To find the share of W replaced by La that brings the lattice parameter a of WN (WC type) to 2.92 Å (within 0.01 Å), a series of HSE06 calculations was run in the unnamed plane-wave code. Only the following settings can be checked: 0, 5.56, 12.5 and 25 %.

First, at 25 %: 3.00 Å. Run one was made at the end of the range and returned too high a value. That leaves settings on one side only. 12.5 % comes next and gives 2.92 Å. That is within tolerance of the target, so the search stops here.